The question here is at which biaxial strain in the (100) plane the mean nearest-neighbour distance of Ti7NiSi8 (Cm) reaches 2.476 Å, within 0.001 Å, and we answer it with PBE calculations in CP2K. Only the settings -0.8, 0, +0.8 and +1.6 % are available for runs, so the search is limited to these.

At 0 %, the first calculation yields 2.469 Å. Our current value is too low. Physics points the way here: stretching a crystal usually moves its atoms apart. Following that, we moved to +1.6 % and obtained 2.479 Å.

A straight line through the last two runs reaches the target at about +1.12 %. The nearest available setting is +0.8 %, and it gives 2.476 Å. With that, the result sits within the tolerance of the target, and the search closes after three runs.